The question is which of 9 crystals of space group Im-3 that contain oxygen has a lattice parameter a of 7.55 Å, to within 0.01 Å. The lattice parameter a is calculated for one candidate at a time with VASP at the PBE+U level.

The mean atomic mass is already known for every candidate and is listed in the following table.

```
candidate    mean atomic mass (u)
MnNi7O12                     32.9
BaV4Ag3O12                   42.8
CaCo3Ir4O12                  58.9
MgNi3Ir4O12                  58.1
TbCo4Ni3O12                  38.1
Mn4TlNi3O12                  39.6
NaMn7O12                     30.0
YMn4Cu3O12                   34.6
YMn7O12                      33.3
```

Among crystals of space group Im-3 that contain oxygen, a higher mean atomic mass has generally gone together with a larger lattice parameter a in earlier results. The search makes use of this.

The first candidate is MnNi7O12, whose lattice parameter a comes out at 7.26 Å. Being too low, the result points towards a higher mean atomic mass. The choice falls on MgNi3Ir4O12 (58.1 u), which gives 7.55 Å. This is the crystal that was sought, and the search ends after two runs.